## Pressure needed for a chosen volume per atom in MoP (WC type)

I want the pressure at which the volume per atom of MoP (WC type) reaches 13.99 Å³, within 0.02 Å³. I calculate it with PBEsol in SIESTA 5.4.2. I have no settings other than 0, 2, 4, 6 and 8 GPa to work with.

The first run, at 0 GPa, gives 14.22 Å³.

So far the result is too high. I know that pressure lowers the volume per atom. That points to 4 GPa, and there I got 13.98 Å³. This result is within the tolerance, so no further runs are needed.